We looked for the share of Co replaced by Pt that brings the maximum atomic spin moment of FeCo2Ni (R3m) to 2.445 μB (tolerance 0.020 μB), calculating with PBE in VASP 6.6.1. The settings open to us are limited to 0, 25, 50, 75 and 100 %.

The first run, at 50 %, gives 2.764 μB. The value is above the target. With only one point the direction is unclear, so a second run at 25 % was made, giving 2.712 μB.

Right direction, not far enough: the run at 0 % yields 2.443 μB. This is close enough to 2.445 μB, and the search ends after three runs.